We want to find, among 12 crystals of two elements, one with a minimum direct gap of 7.197 eV, give or take 0.200 eV. Candidates are calculated one after another with r2SCAN0 in the unnamed code. The geometries used here come from an earlier relaxation with PBEsol. The following table lists the candidates together with their mean atomic mass, known beforehand.

\begin{tabular}{lrr}
\hline
candidate & structure & mean atomic mass (u) \\
\hline
Al2O3 & R-3c & 20.39 \\
GaAs & zinc blende & 72.32 \\
AlAs & zinc blende & 50.95 \\
In2O3 & R-3c & 55.53 \\
AlP & zinc blende & 28.98 \\
TiO2 & Pbcn & 26.62 \\
Ga2O3 & R-3c & 37.49 \\
Lu2O3 & R-3c & 79.59 \\
Y2O3 & R-3c & 45.16 \\
InAs & zinc blende & 94.87 \\
Si3N4 & P6\_3/m & 20.04 \\
TiO2 & I4\_1/amd & 26.62 \\
\hline
\end{tabular}

Earlier results for crystals of two elements show that those with a higher mean atomic mass mostly have a smaller minimum direct gap, which guides the choice. The search begins with Al2O3, giving 9.330 eV. Since the value is too high, a crystal with a higher mean atomic mass comes next. That is Y2O3, at 45.16 u, and it yields 7.271 eV. The result meets the target of 7.197 eV, so this is the crystal we wanted.